For Ga3InSeS3 (P3m1), the band gap is to reach 0.826 eV, within 0.050 eV. The share of Se replaced by Te needed for this is found with PBE+D3(BJ) calculations in the unnamed plane-wave code. The available runs are limited to 0, 33.3, 66.7 and 100 %.

Starting at 100 %, the value is 0.206 eV.

Too low a result at the end of the range leaves only one direction open. The first run gave such a result. The next run therefore uses 66.7 %. It yields 0.838 eV.

That is within the tolerance, so no further run is needed.

Between the runs, an interpolation gives 67.3 % as the setting for exactly 0.826 eV.